This section searches 12 point defects in crystals that contain chlorine for one with a maximum gap near the Fermi level of 0.49 eV. A deviation of 0.10 eV is allowed. Each candidate is calculated separately with PBE+D3(BJ) in the unnamed code. We begin with known values. The following table gives the distance to the site's neighbours of each candidate from earlier calculations.

| candidate | crystal structure | defect | mean distance to neighbours (Å) |
|---|---|---|---|
| ZrPCl | P3m1 | Se-doped, +2.4% biaxial strain in the (0001) plane, cell of 27 atoms | 2.729 |
| CaMgCl4 | C2/m | Se-doped, cell of 36 atoms | 2.746 |
| CuHClF | R3m | Co-doped, −1% biaxial strain in the (0001) plane, cell of 32 atoms | 2.339 |
| Ti2BrN2Cl | Pmm2 | S-doped, cell of 24 atoms | 2.409 |
| HfNCl | R-3m | 12.5% O, +1.6% biaxial strain in the (0001) plane | 2.389 |
| MgZnCl4 | C2/m | Bi-doped, +1.6% biaxial strain in the (100) plane, cell of 36 atoms | 2.845 |
| SbI3Cl8 | P-1 | O-doped, cell of 36 atoms | 1.847 |
| CdCl2 | P-4m2 | In-doped, cell of 24 atoms | 2.622 |
| ScCl3 | R-3 | Se-doped, +1.5% biaxial strain in the (0001) plane, cell of 32 atoms | 2.679 |
| HfTiCl8 | P2 | Se-doped, cell of 30 atoms | 2.657 |
| Ir2Br3Cl3 | Pm | Se-doped, cell of 32 atoms | 2.385 |
| Zr2TiSnN4Cl4 | Fmm2 | Sb-doped, cell of 36 atoms | 2.122 |

We use a trend to guide the search. For point defects in crystals that contain chlorine, earlier results link a larger distance to the site's neighbours to a larger maximum gap near the Fermi level in most cases.

For the first run, I chose Se-doped ZrPCl. Its calculated maximum gap near the Fermi level is 1.37 eV.

This is too high. The next choice is S-doped Ti2BrN2Cl, which has a smaller distance to the site's neighbours of 2.409 Å. Its result is 0.69 eV.

Following a linear estimate, the target should lie at a distance to the site's neighbours of about 2.315 Å. No remaining crystal is closer to this than Co-doped CuHClF, at 2.339 Å. Its result is 0.69 eV.

Since the value is too high, the search moves to a smaller distance to the site's neighbours. The next candidate is Sb-doped Zr2TiSnN4Cl4, with 2.122 Å. It gives 0.89 eV.

The result for Sb-doped Zr2TiSnN4Cl4 is further from the target than before. The rule of thumb predicted the opposite. So the distance to the site's neighbours does not explain everything. The search continues from here. Since the value is too high, the search moves to a smaller distance to the site's neighbours. The next candidate is O-doped SbI3Cl8, with 1.847 Å. It gives 0.47 eV.

The target of 0.49 eV is met within the tolerance. The search over crystals took five runs.